Finding the biaxial strain in the (001) plane that gives FeCoNi (Amm2) the wanted maximum atomic spin moment

For FeCoNi (Amm2), we search for the biaxial strain in the (001) plane that gives a maximum atomic spin moment of 2.374 μB, within 0.010 μB. Each run uses PBEsol in SIESTA. Only -3, -1.5, 0, +1.5 and +3 % are available as settings for the runs.

Our first run uses +3 % and returns 2.573 μB. We begin at the edge of the range and get a value that is too high. This leaves one direction open, so we continue with +1.5 % and obtain 2.526 μB.

From the last two runs, a linear estimate gives about −3.4 %. The nearest setting we can use is −3 %, and it gives 2.368 μB. The result falls within the tolerance, and we stop after three runs.